The aim is a strain normal to the plane of −2.660 % (tolerance 0.300 %) for Sc2Ge2O7 (C2/m), to be reached by varying the biaxial strain in the (100) plane. Calculations use optB88-vdW in CP2K. The accessible settings are restricted to -3, -1.5, +1.5 and +3 %.

We start at −1.5 % and obtain 1.372 %. The value obtained so far is too high. It is known that a crystal that is stretched in a plane usually gets thinner across it, so the search moves to +1.5 % and obtains −1.400 %. A linear estimate from the last two points places the target near +2.9 %. We run the closest setting, +3 %, and obtain −2.833 %. The search is complete after three runs, since this value matches the target within the tolerance.

For reference, each run is listed below in order of execution.

| strain (%) | normal strain (%) |
|---|---|
| −1.5 | 1.372 |
| 1.5 | −1.400 |
| 3 | −2.833 |